This search looked among 12 crystals that contain tin for one with a longitudinal speed of sound of 3.958 km/s, within 0.100 km/s. Candidates were calculated one after another using PBE in the unnamed code.

The table below lists the mean nearest-neighbour distance of the candidates, taken from earlier calculations.

```
candidate	structure	mean nearest-neighbour distance (Å)
KSn2BiO6	Fm-3m	2.22
GeSn	zinc blende	2.69
GeSnO4	Immm	1.95
SnO2	P4_2/mnm	2.09
BaSnTeO2	P4/mmm	2.55
SnAs	rock salt	2.90
MgZnSnO4	Imma	2.03
SnSeS	Imma	2.66
Sr3CaHg2Sn2	P-4m2	3.44
SrCaSn2O6	P4/mmm	2.21
ZnSnPF	P4/mmm	2.38
SiGeSnO6	P1	1.71
```

In earlier results for crystals that contain tin, those with a larger mean nearest-neighbour distance mostly had a lower longitudinal speed of sound, and this trend guided the search.

First, GeSnO4 was calculated, giving 6.933 km/s. To bring the value down, a larger mean nearest-neighbour distance was needed. GeSn, with a mean nearest-neighbour distance of 2.69 Å, came next and gave 3.989 km/s. With this, the crystal matching 3.958 km/s had been found, after two runs.